Search over strain along [001] under uniaxial stress for a target volume per atom in ZrHfO4 (Pc)

Which strain along [001] under uniaxial stress gives ZrHfO4 (Pc) a volume per atom of 11.479 Å³, within 0.009 Å³? Runs with SevenNet-0 in SevenNet 0.13.0 are used to find it. Runs are available only at -2.4, -1.6, -0.8 and 0 %.

At 0 %, the first run gives 11.503 Å³. The last result was too high. The next setting was chosen on the side indicated by a known effect. That effect is that stretching a crystal usually gives it more volume. With -1.6 %, the value is 11.417 Å³.

A linear estimate from the last two runs puts the target near -0.45 %. The closest setting is -0.8 %, which gives 11.459 Å³. The result for -0.8 % lies on one side of 11.479 Å³, and the result for 0 % lies on the other. No setting lies between -0.8 % and 0 %. Neither result is close enough. The nearer result belongs to -0.8 % and is 11.459 Å³. A linear estimate for the target setting is about -0.44 %.